Calculations with PET-MAD-S 1.6, run in UPET, can tell us at which share of Ga replaced by Al the lattice parameter c of Ga4BiSb3 (Pmm2) comes to 6.1953 Å, within a tolerance of 0.0020 Å. The calculations can only be carried out at a fixed set of settings, namely 0, 25, 50, 75 and 100 %.

A first calculation at 0 % yields 6.1907 Å. The first run already used a setting at one end of the available range, and its result came out too low. That leaves only settings on one side to try, so the next run uses 50 %. It gives 6.2059 Å. If the result changed in a straight line, the target would lie at about 15 %. The run at 25 %, the nearest available setting, gives 6.1947 Å. The value now falls within the accepted range around the target, so the search is complete after three runs.